PtS (P4_2/mmc): biaxial strain in the (001) plane needed for a given volume per atom

Target: a volume per atom of 17.855 Å³ (within 0.030 Å³) for PtS (P4_2/mmc). The biaxial strain in the (001) plane is varied and each setting is calculated with PBEsol in Quantum ESPRESSO. The answer is limited to the computed settings, which are -3, -2, -1 and 0 %.

The search begins at 0 % with a result of 18.258 Å³. The current result is too high, and stretching a crystal usually gives it more volume. The search therefore moves to −1 %. This gives 18.050 Å³. A straight line through the last two runs reaches the target at about −1.9 %. The nearest available setting, −2 %, gives 17.843 Å³. The result meets the target of 17.855 Å³ within the tolerance. The search is complete.